### Search for the biaxial strain in the (0001) plane that gives GeSb2Te4 (R-3m) a target density

Sought: the biaxial strain in the (0001) plane at which the density of GeSb2Te4 (R-3m) reaches 6.431 g/cm³, within 0.007 g/cm³. This is answered by calculations with r2SCAN in VASP. Only the settings 0, +1.5, +3 and +4.5 % can be used for runs.

A first run at 0 % gives 6.567 g/cm³. So far the result is too high. It is known that stretching a crystal usually lowers its density. The next setting was therefore +3 %, which gave 6.449 g/cm³.

The last change moved toward the target without reaching it. At +4.5 %, further along, 6.412 g/cm³ is obtained. The results of +3 % and +4.5 %, two neighbouring settings, lie on either side of 6.431 g/cm³. Neither is within the tolerance, so no setting is found. The nearer result is that of +3 %, 6.449 g/cm³. Interpolating linearly gives an estimate of about +3.7 %.

The table below lists the runs described above, in the sequence in which they were performed.

| strain (%) | density (g/cm³) |
|---|---|
| 0 | 6.567 |
| 3 | 6.449 |
| 4.5 | 6.412 |